To find the biaxial strain in the (0001) plane that gives RbYS2 (R-3m) a density of 3.669 g/cm³ (within 0.006 g/cm³), I ran a series of PBEsol calculations in Quantum ESPRESSO. The set of settings is fixed at -0.8, 0, +0.8 and +1.6 %, and runs outside that set are not possible.

Starting at 0 %, the calculation gives 3.749 g/cm³. Here it helps to recall that stretching a crystal usually lowers its density. The value is currently too high, so the next run uses +0.8 % and gives 3.708 g/cm³.

A straight line through the last two runs reaches the target at about +1.56 %. The nearest available setting is +1.6 %, which gives 3.669 g/cm³. That falls within the tolerance around the target, which ends the search.